## Which of the crystals that contain lead has the elastic constant C12 I am after

I want to find which of 12 crystals that contain lead has an elastic constant C12 of 66 GPa, within 3 GPa. I calculate the elastic constant C12 for one candidate at a time with WC in SIESTA.

The mean nearest-neighbour distance for every candidate is known from previous runs. Here they are:

```
candidate             mean nearest-neighbour distance (Å)
HgPbS2 (P3m1)                                        2.61
HgPb2Te3 (P-3m1)                                     3.13
Ba2ZrPbO6 (P4/mmm)                                   2.27
Sr2ZrPbO6 (P4/mmm)                                   2.25
ZnPbS2 (R-3m)                                        2.66
BaCa2PbSe (P4/mmm)                                   3.03
Cd2PbSe2S (P-3m1)                                    2.83
MgHgPb2As4 (I-4)                                     2.67
CdPb2Te3 (P-3m1)                                     3.12
ZnPbTeSe (P3m1)                                      2.66
Mg3Pb2As2O2 (I4/mmm)                                 2.48
PbTe (rock salt)                                     3.23
```

I go by a trend among crystals that contain lead: a larger mean nearest-neighbour distance usually comes with a lower elastic constant C12. First run: Sr2ZrPbO6, with an elastic constant C12 of 116 GPa. The result is above the target, so I picked Cd2PbSe2S, with a larger mean nearest-neighbour distance of 2.83 Å. Result: 48 GPa. By a straight line through the last two points, the target lies at a mean nearest-neighbour distance of about 2.68 Å. Of the candidates left, MgHgPb2As4 is closest with 2.67 Å. It gives 40 GPa. Against the rule of thumb, MgHgPb2As4 took the result further from the target, which shows the mean nearest-neighbour distance is not all that matters. To bring the value up I chose Mg3Pb2As2O2, whose mean nearest-neighbour distance of 2.48 Å is smaller. Its result is 64 GPa. Good enough: this crystal meets the target, and it took four runs.